We search 12 crystals that contain indium for a minimum direct gap of 0.95 eV, within 0.10 eV, with one r2SCAN+D3(BJ)-ATM calculation in the unnamed plane-wave code per candidate.

From earlier calculations, the candidates have the following volumes per atom.

```
candidate    structure  volume per atom (Å³)
ScInO3             R3c                 12.15
InP           wurtzite                 25.48
Sr2NbInO6        Fm-3m                 13.57
Sc2AlIn2N5         R3m                 11.18
Ga2InP3         P6_3mc                 21.80
In5BN6            P31m                 13.36
Sc2AlInN4           Cm                 10.86
GaInCu2O4         C2/m                 12.18
In2AsP          Pmn2_1                 26.77
InSe             P-6m2                 29.75
Al2Ga2InAs5       Imm2                 23.61
Ga3InAsP3         Amm2                 21.96
```

Earlier results for crystals that contain indium show that those with a larger volume per atom mostly have a smaller minimum direct gap, which guides the choice.

Ga3InAsP3 comes first and gives 1.38 eV. Since the result is too high, we turn to a larger volume per atom and take Al2Ga2InAs5 (23.61 Å³). It gives 1.25 eV. Linearly, the last two results point to a volume per atom of about 27.42 Å³. Among the remaining candidates, In2AsP (26.77 Å³) is closest. It gives 0.56 eV. A straight line through the last two results puts the target at a volume per atom of about 24.98 Å³. Of those left, InP (25.48 Å³) comes nearest and gives 1.16 eV. The search stopped without a match. A volume per atom between 25.48 Å³ and 26.77 Å³ would be expected from the results and the guiding rule, but no candidate left to try falls in that range. The value closest to it was 1.16 eV, obtained for InP.